**Matching a wanted maximum atomic spin moment within films with (001) faces**

The goal is a crystal with a maximum atomic spin moment of 2.54 μB. A deviation of up to 0.20 μB is accepted. There are 13 films with (001) faces to choose from. We calculate them one by one with WC in FLEUR MaX-R8.1. Before these calculations, the structures were relaxed with a different method, PBEsol.

The density of states near the Fermi level of each candidate is known from earlier calculations. The values are listed below.

```
candidate       crystal structure                     film  DOS within 0.2 eV of the Fermi level (states/eV per atom)
FeCo4Ru(001)                    –   8 Å, Ru at the surface                                                        1.2
Co2Rh(001)                      –  12 Å, Co at the surface                                                        1.5
FeCo2(001)                      –   8 Å, Fe at the surface                                                        1.0
Fe2Co4Rh3(001)                  –  12 Å, Fe at the surface                                                        1.6
Al3Fe4(001)                     –  10 Å, Al at the surface                                                        0.7
Fe(001)                       fcc                    5.5 Å                                                        0.8
MnO(001)                rock salt                   17.4 Å                                                        0.5
MgFe2O3(001)                    –  13 Å, Fe at the surface                                                        0.5
CrB(001)                     Cmcm                    8.7 Å                                                        0.7
GdZr2P3(001)                    –   8 Å, Zr at the surface                                                        0.4
CoAg(001)                       –   8 Å, Co at the surface                                                        1.7
GdP(001)                rock salt                    8.5 Å                                                        0.1
MnFe2(001)                   Fmmm                   17.9 Å                                                        1.2
```

Earlier results for films with (001) faces show that those with a higher density of states near the Fermi level mostly have a smaller maximum atomic spin moment. This guides the choice of candidate. We start with MgFe2O3(001). The calculated maximum atomic spin moment is 3.49 μB. The value exceeds the target. A higher density of states near the Fermi level is called for. Fe(001) has 0.8 states/eV per atom and gives 2.54 μB. The crystal matches the target within the tolerance. The search ends.